The aim is to find the volume per atom at which the band gap of AlN (zinc blende) reaches 3.99 eV, within 0.01 eV. Calculations with r2SCAN+D4 in VASP 6.6.1 are used. Only the settings 9.792, 10.346, 10.626 and 10.834 Å³ are accessible to the calculations.

We start at 10.834 Å³ and obtain 3.90 eV. With the value of the first run too low at the extreme setting, the search can proceed in one direction only. It continues with 10.346 Å³, giving 3.94 eV.

The last two runs, joined by a straight line, point to about 9.74 Å³. The nearest setting, 9.792 Å³, gives 3.98 eV. The result is within tolerance, which ends the search after three runs.